Determination of the pressure at which InP (zinc blende) attains a target minimum direct gap

To locate the pressure giving a minimum direct gap of 0.92 eV (within 0.02 eV) for InP (zinc blende), a series of PBEsol+D3(BJ) calculations was run in SIESTA. The grid of settings comprised 0, 2, 4 and 6 GPa only.

The initial setting was 0 GPa, giving 0.75 eV. Since the result from the extreme setting used first was too low, all remaining candidates lay on one side of it. The run with 2 GPa followed and yielded 0.91 eV. This agreed with the target of 0.92 eV within the tolerance, and no more runs were needed after two runs.